At which biaxial strain in the (0001) plane does the density of TiS2 (CdI2 type) reach 3.52 g/cm³, within 0.01 g/cm³? Runs with PBE+D3(BJ) in VASP 6.6.1 answer this. Only the settings -2.4, -1.2, 0, +1.2 and +2.4 % are available for calculation, and no values in between can be run.

First, 0 %: the run gives 3.46 g/cm³.

It is known that stretching a crystal usually lowers its density. Because the current value is too low, the next run used −1.2 % and obtained 3.52 g/cm³.

That result is within the tolerance, and the search stops after two runs.